We seek the share of Ca replaced by Pb for which the density of Ca (fcc) equals 8.91 g/cm³ within 0.50 g/cm³. The calculations are done with PBE using GPAW 26.7.0. Runs were possible only at the settings 0, 25, 50, 75 and 100 %.

The first run, at 100 %, gives 10.80 g/cm³. Since the first setting lies at one end of the range, a result that is too high leaves only one side open. The search moves to 50 %. This run gives 6.77 g/cm³. A straight line through the last two runs reaches the target at about 77 %. The nearest available setting is 75 %. It gives 8.99 g/cm³. The result is within the tolerance. No further runs are needed.